For PbSe (rock salt), the question is which share of Se replaced by S gives a volume per atom of 27.07 Å³, with a tolerance of 0.10 Å³. The runs use PBEsol in Quantum ESPRESSO. Calculations are available only at 0, 25, 50, 75 and 100 %.

The calculation at 25 %, the first in the series, gives 27.74 Å³. Too high so far. A second run at 0 % is needed to see which way to go, and it gives 28.39 Å³. A linear estimate from the two latest runs gives about 51 %. Running at 50 %, the closest available setting, yields 27.09 Å³. This meets the target of 27.07 Å³ within the tolerance, which ends the search.